Problem: find the thickness of a film with (110) faces for which the ionisation energy of Rb2ICl (P4/mmm) equals 5.364 eV within a tolerance of 0.010 eV. Calculations use PBEsol in Quantum ESPRESSO 7.5. Consider only 5.8, 8.8, 11.7 and 14.6 Å, since runs at any other setting are not possible here.

The run at 8.8 Å returns 5.239 eV. The first value lies below the target. A second run at 14.6 Å is needed to find the direction, and it yields 5.113 eV.

The value moved away from the target, so we turn to 5.8 Å on the other side. The result is 5.368 eV. This lies within the tolerance, and the search ends.